Identifying a crystal with the target density among crystals that contain phosphorus

Which of 13 crystals that contain phosphorus has a density of 5.427 g/cm³ within 0.100 g/cm³? The density is calculated with PBEsol in the unnamed plane-wave code, one candidate at a time. The table gives the known mean atomic mass of each candidate.

```
candidate           mean atomic mass (u)
Ga2In2SbP3 (Cm)                    72.97
Mn2FeP6C6 (P-31m)                  28.24
Al2Ga2SbAs2P (P2)                  62.00
AlGaInP3 (C222)                    50.74
Al3InAs3P (Pm)                     56.44
AlInP2 (R-3m)                      50.94
CdP2 (I4_122)                      58.12
Al4GaAs4P (R3m)                    50.83
Al2GaIn3As4P2 (P1)                 69.15
In5As4P (Imm2)                     90.48
Ag3PO4 (Pnma)                      52.32
Al5InP6 (P31m)                     36.30
ZnSnAsP (Cc)                       72.50
```

The choice uses the trend found earlier for crystals that contain phosphorus: a higher mean atomic mass mostly comes with a higher density. For the first candidate, Al2GaIn3As4P2, the density is 4.712 g/cm³. Since the result is too low, we turn to a higher mean atomic mass and take Ga2In2SbP3 (72.97 u). It gives 4.920 g/cm³. Being too low, the result calls for a higher mean atomic mass. In5As4P, with 90.48 u, gives 5.442 g/cm³. This result is within tolerance of the target, so this is the crystal sought.